The task is to find, among 10 crystals of 5 elements, one with an effective hole mass of 1.47 mₑ within 0.05 mₑ. The effective hole mass is calculated with AM05 in SIESTA, candidate by candidate. The structures used here had been relaxed with PBEsol. The table lists the band gap of each candidate as obtained in earlier calculations.

```
candidate	band gap (eV)
Mg8Hg4TeSe4S7 (P3m1)	0.85
BaSrHfTiO6 (P4/mmm)	1.75
Mg8Hg4Te7Se4S (P3m1)	0.62
Al2Ga3InAsN5 (P3)	1.43
Al2Ga3InAs4N2 (Cm)	0.82
BaAlGaCl2O3 (P-62c)	3.20
HfSiGeSnO8 (P2)	2.32
BaAlGaH2O3 (P-62c)	2.69
ZrHfSn2Pb4O12 (Amm2)	2.23
RbKY2Cd2As4 (Cm)	0.75
```

Earlier results show that for crystals of 5 elements the band gap and the effective hole mass mostly rise together: a larger band gap, a larger effective hole mass. The choice follows this rule.

We start with Mg8Hg4TeSe4S7. Its effective hole mass comes out as 0.28 mₑ.

The result is below the target, so the next candidate has a larger band gap. BaSrHfTiO6, at 1.75 eV, gives 1.50 mₑ.

The target of 1.47 mₑ is met, and the search ends with this crystal.